The aim is to find, among 9 films that contain silicon, one with a work function of 4.14 eV within 0.04 eV. Candidates are calculated one after the other with PBEsol in GPAW.

The following table gives each candidate with its mean nearest-neighbour distance, taken from earlier calculations.

| candidate | crystal structure | film | mean nearest-neighbour distance (Å) |
|---|---|---|---|
| Ti2SiGe(010) | P-6m2 | 3.5 Å | 2.48 |
| Si2GeC(100) | Pmn2_1 | 4.9 Å | 2.00 |
| ZrTiSi2Ge2(100) | C2 | 8.7 Å | 2.58 |
| TaSi2C3(11-20) | P3m1 | 7.0 Å | 1.80 |
| HfCo2Si2(100) | I4/mmm | 7.4 Å | 2.32 |
| Ta3Si4Ge2(001) | – | 13 Å, Si at the surface | 2.56 |
| Si4GeC(010) | Imm2 | 7.3 Å | 2.14 |
| SrSi2(110) | I4_1/amd | 7.8 Å | 2.59 |
| TiMoSi2(010) | P-6m2 | 5.8 Å | 2.48 |

For films that contain silicon, earlier results indicate that the work function is mostly smaller where the mean nearest-neighbour distance is larger. The choice of candidates follows this.

The search begins with Ti2SiGe(010). Its work function is 4.47 eV. Being above the target, this calls for a larger mean nearest-neighbour distance. SrSi2(110), at 2.59 Å, gives 3.38 eV. The result falls short of the target. The next candidate therefore has a smaller mean nearest-neighbour distance: Ta3Si4Ge2(001) (2.56 Å), which gives 4.27 eV. The result exceeds the target. The next candidate therefore has a larger mean nearest-neighbour distance: ZrTiSi2Ge2(100) (2.58 Å), which gives 4.08 eV. For the target of 4.14 eV, the computed values and the search rule place the required mean nearest-neighbour distance between 2.56 Å and 2.58 Å. No remaining candidate has mean nearest-neighbour distance in this range, so the search was stopped after four runs. The nearest value obtained was 4.08 eV, for ZrTiSi2Ge2(100).